At which biaxial strain in the (001) plane does the mean nearest-neighbour distance of SrTiO3 (cubic perovskite) come to 2.0836 Å, within 0.0020 Å? I used PET-OMAD-S calculations in UPET to find out. Calculations are possible at -1.6, -0.8, 0, +0.8 and +1.6 % only, and at no other setting.

I started at 0 %, which gives 2.1060 Å.
The current value is too high. From physics, stretching a crystal usually moves its atoms apart. The next setting is therefore −1.6 %, and there the value is 2.0825 Å.
This meets the target: at −1.6 % the result is 2.0825 Å, after two runs in all.
From an interpolation between the runs, I estimate that exactly 2.0836 Å is reached near −1.525 %.